Maximum zone-centre phonon frequency without LO shift among crystals of space group P6_3mc

Using PET-OMat-S in UPET 0.3.1, we calculate the maximum zone-centre phonon frequency without LO shift of 11 crystals of space group P6_3mc one by one until we find a maximum zone-centre phonon frequency without LO shift of 645.65 cm⁻¹ within 20.00 cm⁻¹.

The following table gives the known mean atomic mass of each candidate.

```
candidate  mean atomic mass (u)
LiMgSb                     51.0
AlGaInN3                   42.3
AlGaInP3                   50.7
VAlC2                      25.5
CdPbSe2                   119.4
La4NiS6O                   68.6
AlGaInSb3                  96.1
AlGaInAs3                  72.7
TiC                        29.9
TiVWC                      73.7
ZnSnTe2                   109.8
```

For crystals of space group P6_3mc, earlier results suggest a simple rule: a higher mean atomic mass usually means a lower maximum zone-centre phonon frequency without LO shift. We let this rule steer the search.

The first candidate is AlGaInSb3, and its maximum zone-centre phonon frequency without LO shift comes out as 305.57 cm⁻¹. The result is below target, so LiMgSb, with a lower mean atomic mass of 51.0 u, is next. It gives 267.19 cm⁻¹. Against the expected trend, LiMgSb takes us further from the target. The mean atomic mass alone does not decide the outcome, and we go on. As the value falls short of the target, the next candidate is chosen with a lower mean atomic mass. This is VAlC2 (25.5 u), which yields 858.62 cm⁻¹. From the last two results, a linear estimate gives a mean atomic mass of about 34.7 u. Among the crystals not yet calculated, TiC is closest with 29.9 u. Its result is 643.88 cm⁻¹. This is the crystal that meets the target of 645.65 cm⁻¹, so the search is complete.